Using LDA in GPAW, we look for the pressure that brings the volume per atom of LiZnAs (half-Heusler) to 15.636 Å³, allowing a tolerance of 0.060 Å³. No settings other than 0, 1.5, 3, 4.5 and 6 GPa were considered in the runs.

At 0 GPa, the initial run returns 16.286 Å³. The current value is too high, and the physics offers a clear guide here: pressure lowers the volume per atom. Following this, the search turns to 1.5 GPa, where the value is 15.939 Å³. The last two runs, joined by a straight line, point to roughly 2.8 GPa. At 3 GPa, the closest setting available, the value is 15.632 Å³. The value falls within the tolerance, and the search stops here, having used three runs.